### Matching a wanted volume per atom within crystals that contain boron

Question: which of 13 crystals that contain boron has a volume per atom of 15.763 Å³, within 0.300 Å³? The volume per atom is calculated one candidate at a time with PBE in VASP.

Each candidate's mean atomic mass is known in advance, as follows:

| candidate | structure | mean atomic mass (u) |
|---|---|---|
| Zn5FePt6B3 | Cmcm | 106 |
| CuBO2 | I-42d | 27 |
| Al4B4As3N5 | P3m1 | 28 |
| ZrNb3B8 | P6/mmm | 38 |
| GePbB12 | P4/mmm | 29 |
| Sm4V3B6 | R-3m | 63 |
| B6Sb5N | P31m | 57 |
| In2B2SbAs2P | Pmm2 | 69 |
| MnMo2B2 | P4/mbm | 54 |
| V5B2C2 | P6_3/mmc | 33 |
| Y4Fe13B4 | Cmmm | 54 |
| LaCo4B4 | P4_2/n | 46 |
| ScBN2 | P3m1 | 21 |

Among crystals that contain boron, a higher mean atomic mass has mostly gone with a larger volume per atom in earlier results. The search uses this to pick candidates. First candidate: ScBN2, volume per atom 10.315 Å³. Too low, so a crystal with a higher mean atomic mass is next: B6Sb5N (mean atomic mass 57 u). It gives 15.778 Å³. That is within the tolerance around the target of 15.763 Å³, so this crystal is the answer. The search took two runs.